Among 9 crystals that contain hafnium, I searched for one with an effective hole mass within 0.1 mₑ of 2.1 mₑ, calculating the candidates one at a time with PBEsol in VASP.

Values of the minimum direct gap from earlier calculations are available for all candidates. They are listed here.

| candidate | structure | minimum direct gap (eV) |
|---|---|---|
| HfSiO4 | C2/c | 4.329 |
| Hf2N2O | C2/m | 2.212 |
| Ba2Sc4ZrHfO12 | Pm | 3.586 |
| Zr2HfPb3O9 | Pm | 2.808 |
| Hf4CoIr3Sb4 | P-43m | 1.207 |
| Zr2HfO6 | P-3m1 | 3.691 |
| MgHfB2O6 | R-3 | 5.073 |
| ZrHfSnO6 | P3m1 | 3.056 |
| Ce2HfO6 | Immm | 2.021 |

I relied on a trend seen in earlier results for crystals that contain hafnium: where the minimum direct gap is larger, the effective hole mass is mostly larger as well. For the first candidate, Ba2Sc4ZrHfO12, the effective hole mass is 1.5 mₑ. The result lies below the target, so the next candidate was HfSiO4, with a larger minimum direct gap of 4.329 eV. Its result is 2.1 mₑ. I therefore take this crystal as the answer to the search, after two runs in total.